At which thickness of a film with (100) faces does the band gap of Ga3In2As5 (C2) come to 0.67 eV, within 0.04 eV? We find out with PBEsol in VASP 6.6.1. We can run the calculation only at 4.6, 9.2, 13.8 and 18.5 Å.

We begin with 18.5 Å. This gives 0.84 eV.
The first run used a setting at one end of the range and gave a value that is too high. Only settings on one side remain. The next run therefore uses 9.2 Å, which gives 0.68 eV.
We are within the tolerance now, and the search stops after two runs.